The aim is to find the biaxial strain in its plane at which the mean nearest-neighbour distance of GeBiSbTe4 (single layer) equals 2.9791 Å, within a tolerance of 0.0020 Å. The calculations use WC in GPAW. The set of settings at which calculations were possible is limited to -2, -1, 0, +1 and +2 %.

A first run is made at 0 %, giving 2.9686 Å. The search has so far produced a value that is too low. As stretching a crystal usually moves its atoms apart, the next run is made at +1 %, which returns 2.9783 Å. This lies within the tolerance around the target of 2.9791 Å, and the search ends after two runs.